**A mean nearest-neighbour distance target and a screen of crystals with the zinc-blende structure**

Here the task is to pick, out of 14 crystals with the zinc-blende structure, one whose mean nearest-neighbour distance is 2.48 Å, within 0.03 Å. Each candidate is run separately with LAK in VASP 6.6.1. For all candidates, the mean atomic mass is known beforehand:

```json
[
  {"candidate": "AlSb", "mean atomic mass (u)": 74.4},
  {"candidate": "BeSe", "mean atomic mass (u)": 44.0},
  {"candidate": "HgTe", "mean atomic mass (u)": 164.1},
  {"candidate": "CdTe", "mean atomic mass (u)": 120.0},
  {"candidate": "PdSb", "mean atomic mass (u)": 114.1},
  {"candidate": "GeSn", "mean atomic mass (u)": 95.7},
  {"candidate": "ScN", "mean atomic mass (u)": 29.5},
  {"candidate": "ZnSe", "mean atomic mass (u)": 72.2},
  {"candidate": "SiC", "mean atomic mass (u)": 20.0},
  {"candidate": "InP", "mean atomic mass (u)": 72.9},
  {"candidate": "BAs", "mean atomic mass (u)": 42.9},
  {"candidate": "AlP", "mean atomic mass (u)": 29.0},
  {"candidate": "GaP", "mean atomic mass (u)": 50.3},
  {"candidate": "PtSb", "mean atomic mass (u)": 158.4}
]
```

Among crystals with the zinc-blende structure, a higher mean atomic mass mostly goes with a larger mean nearest-neighbour distance, at least in earlier results. That is a useful guide here.

1. A first run on InP yields 2.59 Å.
2. With the last result too high, GaP follows (mean atomic mass 50.3 u, which is lower), and it gives 2.39 Å.
3. The last two results, joined by a straight line, reach the target at a mean atomic mass of about 60.5 u. So next is ZnSe, with 72.2 u, giving 2.49 Å.

Close enough: this is the crystal that was wanted.